**Screening crystals that contain nickel for a wanted longitudinal speed of sound**

The question here is which of 15 crystals that contain nickel has a longitudinal speed of sound of 4.4 km/s, within 0.1 km/s. We calculate the longitudinal speed of sound for one candidate at a time with EAM in LAMMPS. Known mean atomic mass of the candidates:

```
candidate           mean atomic mass (u)
Co3Ni4Ag (P2/m)                       65
Fe4CoNi4Pt (Pm)                       71
FeNi6Pt (Fm-3m)                       75
FeCo2Ni (Pmm2)                        58
Al8Co3Ni (Pm-3m)                      38
FeNiPt2 (P3m1)                       126
TiFeNi3Pt3 (P-4m2)                   108
FeNiPt2 (Pmmm)                       126
Fe5Co2Ni3 (P2/m)                      57
Fe2Ni3Pt3 (Pmm2)                     109
Al5Ni (P2/m)                          32
FeCoNiPd (Pmmm)                       70
FeNi2Pd (Pmm2)                        70
Ni3Au (R-3m)                          93
Fe3Ni2Pt (Cmmm)                       80
```

Among crystals that contain nickel, a higher mean atomic mass has mostly gone together with a lower longitudinal speed of sound in earlier results, which helps guide the choice here. We start with FeNiPt2 (P3m1), which gives 4.1 km/s. That is too low, so we pick a crystal with a lower mean atomic mass next: Fe2Ni3Pt3, whose mean atomic mass is 109 u. It gives 4.1 km/s. To bring the value up, we choose a crystal with a lower mean atomic mass, namely Ni3Au (93 u). The result is 3.9 km/s. The result for Ni3Au moved away from the target, against the rule of thumb, so the mean atomic mass is not all that counts here. We carry on with the search. Since that falls short, we go for a lower mean atomic mass. FeNi6Pt, with a mean atomic mass of 75 u, gives 5.1 km/s. A linear estimate based on the last two results lands at a mean atomic mass of about 85 u. The nearest remaining candidate, Fe3Ni2Pt (80 u), gives 4.4 km/s. This crystal meets the target of 4.4 km/s within the tolerance, and the search ends.